# Band gap on the k-point mesh of crystals of space group I-42d that contain fluorine: search for a target value

Calculations with r2SCAN in VASP determine the band gap on the k-point mesh of 9 crystals of space group I-42d that contain fluorine, one at a time, until one comes to 2.88 eV, within 0.10 eV. Before these calculations, all structures had been relaxed with PBE+U. A gap below 0.1 eV counts as zero. Below, each candidate is listed with its known mean atomic mass.

| candidate | mean atomic mass (u) |
|---|---|
| MnBi2F12 | 46.7 |
| NiP2F12 | 23.2 |
| MnIr2F12 | 44.5 |
| V2CdF12 | 29.5 |
| FeAs2F12 | 28.9 |
| FeSb2F12 | 35.2 |
| MgV2F12 | 23.6 |
| MnAs2F12 | 28.9 |
| NiSb2F12 | 35.3 |

For crystals of space group I-42d that contain fluorine, earlier results link the mean atomic mass to the band gap on the k-point mesh: where the mean atomic mass is higher, the band gap on the k-point mesh is mostly smaller. The choice of candidates follows this. A first calculation for MnIr2F12 yields 0.22 eV. The target lies above this value, so FeAs2F12, at a lower mean atomic mass of 28.9 u, is calculated next: 1.11 eV. The result falls short of the target. NiP2F12, whose mean atomic mass is lower at 23.2 u, follows and gives 2.82 eV. This is the crystal sought. The search took three runs.